Finding the strain along [010] under uniaxial stress that gives GeSn3O8 (C2/m) a target mean nearest-neighbour distance

Which strain along [010] under uniaxial stress brings the mean nearest-neighbour distance of GeSn3O8 (C2/m) to 1.9597 Å, within 0.0004 Å? The answer is sought with PBEsol in VASP. Calculations are available only at the following settings: -2.4, -1.6, -0.8 and 0 %.

At -1.6 %, the result is 1.9627 Å. So far the result is too high. It is known that stretching a crystal usually moves its atoms apart. The search therefore continues with -2.4 % and obtains 1.9598 Å. Here the result meets the tolerance, and the search ends.